**Si3Ge (Cm): adjusting share of Si replaced by P to reach a given lattice parameter c**

Using MACE 0.3.16 at the MACE-MPA-0 level, we searched for the share of Si replaced by P giving Si3Ge (Cm) a lattice parameter c of 6.7294 Å, within 0.0020 Å. The settings open to us are limited to 0, 4.17, 8.33 and 16.67 %.

A first calculation at 0 % yields 6.7455 Å. Starting from an extreme setting gave a value above the target. That leaves only the settings on one side, and 8.33 % comes next, at 6.7255 Å.

The target is enclosed by 0 % and 8.33 %. A run at 4.17 %, between them, yields 6.7351 Å. No available setting hits 6.7294 Å closely enough. It sits between the values for the neighbouring settings 4.17 % and 8.33 %, with 8.33 % the closer at 6.7255 Å. A linear estimate between the two reaches the target at about 6.6 %.